### Matching a required formation energy among crystals of space group P4mm

The task is to find, among 8 crystals of space group P4mm, one with a formation energy of -3.17 eV/atom within 0.04 eV/atom. Candidates are calculated one by one with PBE in CP2K 2026.2.

Each candidate's mean nearest-neighbour distance, as found in earlier calculations, appears in the table below.

| candidate | mean nearest-neighbour distance (Å) |
|---|---|
| TaCuW2 | 2.71 |
| LaYPt4Ge4 | 2.67 |
| Ca2ZrTiO6 | 2.01 |
| Al2CoCu | 2.47 |
| BaPd2AsP | 2.67 |
| LiZnAl | 2.76 |
| TiTaCoRu | 2.65 |
| PdPtGe2 | 2.57 |

Among crystals of space group P4mm, a larger mean nearest-neighbour distance has mostly gone with a higher formation energy in earlier results, and the search uses this as a guide.

1. Starting with PdPtGe2, the result is -0.37 eV/atom.
2. This is too high, so the next candidate has a smaller mean nearest-neighbour distance: Ca2ZrTiO6, at 2.01 Å. It gives -3.15 eV/atom.

Its result meets the target of -3.17 eV/atom within the tolerance, and the search among the crystals ends.